Target: a band gap of 1.35 eV for Al3Ga2P5 (R3m), within 0.01 eV. Calculations with PBEsol in ABINIT 10.8.3 search over strain along [11-20] under uniaxial stress. The search is limited to runs at 0, +1.2, +2.4 and +3.6 %.

At 0 %, the result is 1.43 eV. The first run used the extreme setting and gave a value that is too high, so only settings on one side remain. The next is +2.4 %, which gives 1.25 eV.

A linear estimate from the last two runs puts the target near +1.1 %. The closest setting, +1.2 %, yields 1.35 eV. This is within tolerance of the target, 1.35 eV, and the search ends after three runs.